Calculations with SevenNet-l3i5 in SevenNet, carried out for one candidate at a time, are used to find which of 10 crystals that contain tin has a maximum zone-centre phonon frequency without LO shift of 823.5 cm⁻¹ within 20.0 cm⁻¹. Earlier calculations give the mean nearest-neighbour distance of each candidate, as listed in the following table.

| candidate | mean nearest-neighbour distance (Å) |
|---|---|
| CuPdPtSn (F-43m) | 2.749 |
| HfGa2Cu2SnO8 (Imm2) | 2.026 |
| Cu5AuSn6 (P-3m1) | 2.643 |
| Ni2AgSn2 (P3m1) | 2.606 |
| Fe2NiSn (F-43m) | 2.599 |
| CaZnSn2O6 (R3) | 2.089 |
| Ni3AuSn2 (P6/mmm) | 2.627 |
| TaSnPbC (P3m1) | 2.434 |
| MgAl4SnO8 (F-43m) | 1.987 |
| PtSi5SnC5 (P3m1) | 1.940 |

The choice of candidates rests on a trend seen in earlier results for crystals that contain tin, where a larger mean nearest-neighbour distance mostly comes with a lower maximum zone-centre phonon frequency without LO shift. For the first candidate, Ni2AgSn2, the calculation gives 216.6 cm⁻¹. As the result falls short of the target, the next candidate has a smaller mean nearest-neighbour distance. This is PtSi5SnC5, at 1.940 Å, which gives 824.6 cm⁻¹. With its result inside the tolerance, this crystal is the one sought, and no further candidates are examined.